For MnNi6Pt (P4/mmm), the pressure that gives a lattice parameter a of 3.56 Å, within 0.01 Å, is sought with PBE calculations in VASP. The search is limited to runs at 0, 5, 10 and 20 GPa.

Starting at 0 GPa gives 3.61 Å. The value so far is too high. Since pressure usually shortens the lattice parameters, the next run uses 5 GPa, which gives 3.58 Å. A straight line through the last two runs reaches the target at about 8.3 GPa. The nearest available setting, 10 GPa, gives 3.56 Å. That meets the target of 3.56 Å within tolerance. The search stops here, after three runs.